Which of the films that contain barium has the wanted ionisation energy

The task is to find, among 12 films that contain barium, one with an ionisation energy of 4.408 eV within 0.080 eV. Each candidate is calculated in turn with PBEsol in VASP 6.6.1.

The band gap of each candidate is known from earlier calculations:

```
candidate         crystal structure                    film  band gap (eV)
BaSrZr2O6(100)                I-42m                   5.8 Å          3.733
BaCdSbF(100)                 P4/nmm                   9.1 Å          0.806
BaAgBi(11-20)              P6_3/mmc                   4.9 Å          0.778
Ba2S3(110)                   I4_1md                   8.3 Å          2.101
BaTeO3(001)                  P2_1/m                  13.5 Å          2.423
BaO(001)                  rock salt                  14.0 Å          1.987
BaSrTe2(110)                      –  9 Å, Ba at the surface          1.463
Ba9Al2GaN9(0001)                  –  8 Å, Al at the surface          0.632
Ba2Bi2Se3O2(010)               C2/m                   8.3 Å          1.473
Ba3Lu2O6(101)                I4/mmm                   4.2 Å          2.588
BaTiSe3(11-20)                 P3m1                   9.0 Å          0.804
BaSnS2(010)                  P2_1/c                   6.0 Å          1.945
```

Since earlier results for films that contain barium mostly pair a larger band gap with a higher ionisation energy, this trend directs the search.

Starting with BaTeO3(001), the result is 5.143 eV. That is too high, so a crystal with a smaller band gap comes next: BaSrTe2(110), with a band gap of 1.463 eV. It gives 3.934 eV. By a linear estimate from the last two results, the target lies at a band gap near 1.839 eV. Closest among the rest is BaSnS2(010), at 1.945 eV, which gives 3.946 eV. That is too low, so a crystal with a larger band gap comes next: Ba2S3(110), with a band gap of 2.101 eV. It gives 4.460 eV. Since this result meets the target within the tolerance, this crystal is the answer.